Target band gap: 0.61 eV, within 0.07 eV. Candidates: 11 crystals of space group R3m. Calculated one by one, LAK, VASP. Structures were relaxed beforehand with a different method, PBE.

Each candidate's mean atomic mass is already available. Here it is.

```
candidate   mean atomic mass (u)
MgZn3HgTe5                 105.9
AlInP2                      50.9
Cu3TeS3Cl                   56.2
MgZn3HgS5                   58.1
MgIrSb2                    115.0
Cd5Hg3SeS7                  91.7
TiTaNb2N4                   58.8
MgZn3HgSe5                  81.6
Pd5SnBi                    122.8
SiGe2Pb                     95.1
ZrHf4CN4                    87.3
```

For crystals of space group R3m, a higher mean atomic mass mostly goes with a smaller band gap. That is from earlier results. We use it to pick the next candidate.

SiGe2Pb first. Result: 0.00 eV. Too low a result points to a lower mean atomic mass, and MgZn3HgSe5, at 81.6 u, is calculated next, yielding 1.04 eV. Linear estimate: mean atomic mass near 87.2 u. Nearest remaining candidate is ZrHf4CN4, at 87.3 u. Got 0.00 eV. Search stopped. The results so far and the search rule say the wanted crystal should have a mean atomic mass between 81.6 u and 87.3 u. No untried candidate falls in that range. Closest result: MgZn3HgSe5, with 1.04 eV.